## Picking a crystal with a given minimum direct gap from crystals of space group P3m1 that contain oxygen

Which of these 10 crystals of space group P3m1 that contain oxygen reaches a minimum direct gap of 4.236 eV (within 0.100 eV)? We check one candidate after another with PBEsol calculations in CP2K 2026.2. The structures used here come from an earlier relaxation with PBE.

We already have the mean atomic mass for each candidate, so we list it here:

| candidate | mean atomic mass (u) |
|---|---|
| Ca2MgCdO4 | 35.11 |
| Ba2SrZr2SnO9 | 53.83 |
| LaScO3 | 46.37 |
| WMoTeO9 | 45.95 |
| La2LuYO6 | 63.77 |
| LaLuO3 | 72.38 |
| LaYO3 | 55.16 |
| LaAlO3 | 42.78 |
| MgZnO2 | 30.42 |
| MgZn5O6 | 37.27 |

The choice is guided by a trend seen in earlier results for crystals of space group P3m1 that contain oxygen: the ones with a higher mean atomic mass mostly have a larger minimum direct gap.

Our first calculation is for Ca2MgCdO4. The result is 1.450 eV.

That is too low. The next candidate, La2LuYO6, has a higher mean atomic mass (63.77 u) and gives 4.140 eV.

The result falls inside the tolerance, so this crystal is the one we were after.